# Progress on a search of films that contain arsenic by electron affinity

We are looking for a crystal among 8 films that contain arsenic whose electron affinity is 3.920 eV, to within 0.020 eV. Each candidate is calculated with r2SCAN+D3(BJ)-ATM in the unnamed code, one after the other. The crystal structures were relaxed beforehand with PBE, a different method from the one used for these values. Earlier calculations already give the band gap for every candidate. These values are collected here.

```
candidate          crystal structure                     film  band gap (eV)
Ga3As2P(100)                    Imm2                    4.0 Å           1.98
In3SbAs2(110)                      –  13 Å, Sb at the surface           0.55
Al2Ga3AsP4(11-20)                R3m                    5.9 Å           0.75
AlInAs2(11-20)                   R3m                    8.4 Å           1.55
Ga5As4P(11-20)                   R3m                    8.1 Å           1.38
InAs(110)                          –  13 Å, As at the surface           0.78
In3As2P(110)                       –   13 Å, P at the surface           0.77
Al5GaAs6(10-10)                 P31m                   18.2 Å           1.64
```

Earlier results for films that contain arsenic show that those with a larger band gap mostly have a smaller electron affinity. We use this to guide the choice of candidates. The first candidate is InAs(110), and its electron affinity comes out as 4.332 eV. That is too high, so the next candidate should have a larger band gap. We chose Ga5As4P(11-20), whose band gap is 1.38 eV, and it gives 3.920 eV. This crystal is the one we were looking for, so the search stops here.